Which of 11 films with (110) faces that contain arsenic has an electron affinity of 3.854 eV, within 0.020 eV? We calculate the electron affinity one candidate at a time with PBEsol in the unnamed plane-wave code.

The mean nearest-neighbour distance of each candidate is known from earlier calculations, as listed below.

```
candidate          crystal structure                     film  mean nearest-neighbour distance (Å)
Al7Sb2As5(110)                     –  14 Å, Sb at the surface                                 2.46
Be5Sn5As4P6(110)                   –  10 Å, As at the surface                                 2.25
In2AsP(110)                        –    9 Å, P at the surface                                 2.56
AlAs(110)                          –  14 Å, As at the surface                                 2.44
CdGeAs2(110)                   I-42d                    8.4 Å                                 2.46
Al7As5P2(110)                      –   14 Å, P at the surface                                 2.41
In5Sb2As3(110)                     –  11 Å, Sb at the surface                                 2.64
Be5Sn5Sb6As4(110)                  –  11 Å, As at the surface                                 2.44
Cd2Ge2As3P(110)                    –    8 Å, P at the surface                                 2.42
In2SbAs(110)                       –   9 Å, Sb at the surface                                 2.65
Ga3AsN2(110)                  Cmc2_1                   10.3 Å                                 2.01
```

Guided by earlier results, in which films with (110) faces that contain arsenic with a larger mean nearest-neighbour distance mostly show a smaller electron affinity, the search proceeds accordingly. First, Al7As5P2(110) is calculated: 4.691 eV. The result exceeds the target. Next is In2SbAs(110), with a larger mean nearest-neighbour distance of 2.65 Å, which yields 3.852 eV. With this result, the crystal matching 3.854 eV is found.